**Screening films that contain germanium for a given ionisation energy**

The task is to find, among 12 films that contain germanium, a crystal whose ionisation energy is 4.0 eV within 0.1 eV. Calculations with LDA in VASP treat one candidate after another.

The candidates and their mean nearest-neighbour distances, as found in earlier calculations, are these:

| candidate | crystal structure | film | mean nearest-neighbour distance (Å) |
|---|---|---|---|
| SiGeSnN4(010) | P2_1/m | 7.8 Å | 1.7695 |
| GeSn2C(11-20) | R3m | 5.8 Å | 2.1722 |
| MgGeN2(100) | Pna2_1 | 10.9 Å | 1.8530 |
| Mg4SiGe(101) | P4/mmm | 7.2 Å | 2.6794 |
| Ge2Sb2Se5(010) | Cm | 8.4 Å | 2.5972 |
| Ti2Ni2SiGe(100) | Pmn2_1 | 3.6 Å | 2.3051 |
| GeO2(101) | rutile | 7.2 Å | 1.8270 |
| SiGeO4(001) | P-42_1m | 11.1 Å | 1.7848 |
| Sc2GeTe2Se2(100) | Imm2 | 8.3 Å | 2.6393 |
| Mg2Ge(110) | antifluorite | 11.2 Å | 2.6978 |
| Si2GeN4(010) | P2_1/m | 4.4 Å | 1.6902 |
| HfGeO4(100) | Cmmm | 12.9 Å | 1.8913 |

Among films that contain germanium, a larger mean nearest-neighbour distance has mostly gone with a lower ionisation energy in earlier results, and the search uses this. We begin with MgGeN2(100). Its ionisation energy comes out as 5.1 eV. The result is above the target. We turn to GeSn2C(11-20), whose mean nearest-neighbour distance is larger at 2.1722 Å, and obtain 4.6 eV. The last two results, joined by a straight line, reach the target at a mean nearest-neighbour distance of about 2.5552 Å. Next comes Ge2Sb2Se5(010), the closest left at 2.5972 Å, which gives 4.8 eV. The calculation for Ge2Sb2Se5(010) moved away from the target. The mean nearest-neighbour distance is therefore not the only guide, but the search goes on. To lower the result, we choose Mg2Ge(110), whose mean nearest-neighbour distance of 2.6978 Å is larger. The calculation gives 4.1 eV. That settles the search: this crystal is the one wanted.